For GaIn5Sb3As3 (Pm), the share of As replaced by P is varied until the mean nearest-neighbour distance is within 0.01 Å of 2.59 Å. All runs use PBEsol in VASP. The data set contains runs at 0, 33.3, 66.7 and 100 % and at no other settings.

A first calculation at 0 % gives 2.65 Å. The search started at an end of the setting range. That run gave a value above the target, so the remaining candidates all lie on one side of it. 33.3 % is next and gives 2.62 Å. The last two runs, joined by a straight line, give an estimate of 67 %. At 66.7 %, the nearest setting available, the result is 2.61 Å. Continuing in the same direction, the run at 100 % gives 2.59 Å. The result matches 2.59 Å within the tolerance. The search ends after four runs.